To identify the biaxial strain in the (001) plane giving an in-plane stress of 0.84 GPa (tolerance 0.20 GPa) for Rb2LuYMg8Sb8 (C2/m), we performed PBEsol calculations in VASP 6.6.1 at several settings. Runs are available at -2, -1, +1 and +2 % and at no other settings.

A calculation at +2 % gives a value of 1.42 GPa. The current value is too high. As more stretching needs more tensile stress, the appropriate next setting is -1 %, and this yields -0.79 GPa. A linear estimate based on the last two points places the target near +1.2 %. We therefore ran at +1 %, the closest setting available, and obtained 0.74 GPa. This lies within the tolerance, and the search ends here.